This page records a search for the pressure at which the lattice parameter c of AlInAs2 (R3m) comes to 19.776 Å, with a tolerance of 0.030 Å. All runs use PBE+D3(BJ) in CP2K 2026.2. The runs are restricted to 0, 2, 4 and 8 GPa. No other settings can be used.

Starting at 0 GPa, the result is 20.456 Å.
The current value is too high. It is known that pressure usually shortens the lattice parameters, so 2 GPa is the sensible next step. The run at 2 GPa gives 20.258 Å.
From a straight line through the last two runs, the target should lie near 6.9 GPa. A run at 8 GPa, the nearest setting on offer, gives 19.786 Å.
The result lies within the tolerance, which ends the search after three runs.